## Looking through crystals of space group I4mm for a crystal with a given Fermi velocity

We search 12 crystals of space group I4mm for one with a Fermi velocity of 8.37 ×10⁵ m/s to within 0.20 ×10⁵ m/s, running PBEsol calculations in FLEUR one candidate at a time. The candidates and their mean atomic mass, which is known in advance, are as follows.

| candidate | mean atomic mass (u) |
|---|---|
| CoNiCu | 60.4 |
| NiMoGe | 75.8 |
| NbVMo | 79.9 |
| VWGe | 102.5 |
| AlWMo | 102.3 |
| CuAgRu | 90.8 |
| TiAlRu | 58.6 |
| TiWGe | 101.4 |
| NbWMo | 124.2 |
| TaWGe | 145.8 |
| TaWMo | 153.6 |
| SnP | 74.8 |

In earlier results for crystals of space group I4mm, mean atomic mass and Fermi velocity mostly rise together: a higher mean atomic mass tends to mean a higher Fermi velocity.

For NiMoGe, the first candidate, we obtain 2.73 ×10⁵ m/s. The value falls short, so we look for a higher mean atomic mass. NbWMo has 124.2 u and gives 8.06 ×10⁵ m/s. We need to go up, so we try a higher mean atomic mass: TaWGe at 145.8 u, which gives 4.66 ×10⁵ m/s. This time the rule of thumb fails: TaWGe takes us further from the target, which shows that the mean atomic mass alone does not decide the outcome. We continue. With the result below the target, the next choice is TaWMo, which has a higher mean atomic mass of 153.6 u. Its result is 8.38 ×10⁵ m/s. That matches the target of 8.37 ×10⁵ m/s, so this is the crystal we were looking for, found after four runs.